We have 11 crystals that contain gallium and want one with an estimated Vickers hardness of 5.11 GPa, within 0.10 GPa. The estimated Vickers hardness is calculated for one candidate at a time, with MACE-MPA-0 using MACE. Earlier calculations already give the bulk modulus of each candidate, as listed in the table below.

```
candidate,bulk modulus (GPa)
Ga3AsP2 (I-4m2),78
AlGa4As5 (Imm2),68
AlGa4Sb3As2 (Imm2),51
GaAlSb2 (P3m1),51
Ga4As3P (P-43m),71
Al4GaInN6 (Cm),174
GaIn4AsP4 (Imm2),66
Ga4InSb5 (I-4),47
Ga2In4As5P (Cm),57
GaInAsN (Pc),72
GaB3SbP3 (R3m),109
```

In earlier results for crystals that contain gallium, the bulk modulus and the estimated Vickers hardness have mostly risen together, so that a higher bulk modulus usually means a higher estimated Vickers hardness. We follow this pattern when choosing the next candidate.

We begin with GaAlSb2. Its estimated Vickers hardness comes out as 3.88 GPa.

Below the target: a higher bulk modulus is needed, and GaIn4AsP4, at 66 GPa, gives 4.27 GPa.

A straight line through the last two results puts the target at a bulk modulus of about 98 GPa. Of the remaining candidates, GaB3SbP3 comes nearest, with 109 GPa, and gives 6.26 GPa.

Joining the last two results with a straight line points to a bulk modulus near 84 GPa. The closest remaining candidate is Ga3AsP2, at 78 GPa, which yields 6.32 GPa.

Ga3AsP2 does not behave as the rule of thumb predicts, since its result moved away from the target. So other factors besides the bulk modulus play a part, and the search continues. To bring the value down, we try AlGa4As5, with a bulk modulus of 68 GPa, which is lower. It returns 5.09 GPa.

That is close enough to 5.11 GPa, and the search ends with this crystal.